Sought: which of 11 films that contain nitrogen has an electron affinity of 5.31 eV, within 0.09 eV. The electron affinity is calculated with PBE in GPAW 26.7.0, one candidate at a time. Prior to these calculations, all structures had been relaxed with r2SCAN.

Known band gap of the candidates, from previous calculations:

```
candidate       crystal structure    film  band gap (eV)
AlGa2N3(100)                 Imm2   6.3 Å            2.0
GaN(110)              zinc blende  11.1 Å            1.6
SiGeSnN4(010)              P2_1/m   7.9 Å            0.2
In3As2N(100)                I-4m2   4.1 Å            0.3
Al3AsPN(11-20)               P3m1   5.5 Å            0.7
TaNO(001)                  P2_1/c  10.3 Å            1.8
AlN(110)              zinc blende  15.5 Å            2.8
ScN(110)              zinc blende   5.1 Å            1.1
NaNO2(110)                   Imm2   6.1 Å            2.8
InN(10-10)               wurtzite  12.4 Å            0.3
Sn3N4(0001)                P6_3/m   3.4 Å            1.4
```

Previous results for films that contain nitrogen indicate that a larger band gap mostly comes with a smaller electron affinity. Candidates were chosen with this in mind.

The search starts with ScN(110), for which an electron affinity of 2.32 eV is obtained. The value lies below the target. A smaller band gap is therefore sought, and SiGeSnN4(010), at 0.2 eV, gives 5.27 eV. This crystal matches the target, so the search is stopped. Total: two runs.